The minimum direct gap of AlGa2B3N6 (Amm2) should come to 2.39 eV, within 0.01 eV. I searched for the pressure that does this, using optB88-vdW in CP2K. Before these runs, the structures were relaxed with a different method, PBE+D3(BJ). We can only run it at 0, 1.5, 3 and 6 GPa.

I started at 0 GPa. That gave 2.27 eV. Since the first setting sits at the edge of the range and fell short, only one direction is open. I ran 1.5 GPa next. The result is 2.31 eV. Right direction, not far enough. I moved on to 6 GPa, and got 2.39 eV. This lies within the tolerance of the target. The search took three runs.

The table below lists every run in order.

```
pressure (GPa)  minimum direct gap (eV)
0                                  2.27
1.5                                2.31
6                                  2.39
```